For Mn6SiSnC2 (P4/mmm), the question is at which biaxial strain in the (001) plane the mean nearest-neighbour distance reaches 2.0302 Å, within 0.0010 Å. Calculations with PBEsol in GPAW answer it one run at a time. The calculations can only be carried out at a fixed set of settings, namely -1.2, 0, +1.2 and +2.4 %.

Starting at 0 %, the calculation returns 2.0424 Å. The value so far is too high. Since stretching a crystal usually moves its atoms apart, the next setting to try is -1.2 %, on the side this points to. It gives 2.0301 Å. The target of 2.0302 Å has now been reached closely enough, and the search finishes after two runs. Between the calculated points, the exact value of 2.0302 Å would fall at roughly -1.19 %.